At which strain along [001] under uniaxial stress does the band gap of SiO2 (rutile) come to 5.4 eV, to within 0.1 eV? Calculations with PBEsol in Quantum ESPRESSO 7.5 are used to find out. The calculations were performed on structures previously relaxed with PBE. Only the settings -3, -1.5, 0, +1.5 and +3 % can be run.

A first calculation at 0 % yields 5.0 eV. The value lies below the target. To fix the direction, a further run at +3 % is made. It gives 4.6 eV. The linear estimate is −3.0 %. The next run is therefore at −3 %, and it gives 5.4 eV. The deviation from the target is within the tolerance, which ends the search.

The following table lists all runs in chronological order.

```
strain (%)  band gap (eV)
0                     5.0
3                     4.6
−3                    5.4
```